The question addressed here is at which biaxial strain in the (0001) plane the volume per atom of Ti3Pt3Si2Ge (P-62m) equals 15.54 Å³ to within 0.01 Å³. Calculations with PET-OMat-S in UPET are used to answer it. The available runs are restricted to the settings -1, 0, +1 and +2 %.

Starting at +2 %, the calculation returns 15.56 Å³. The last value was too high. Because stretching a crystal usually gives it more volume, the search continued at +1 %, where the value is 15.54 Å³. With this result the target of 15.54 Å³ is met within the tolerance, and the search ends.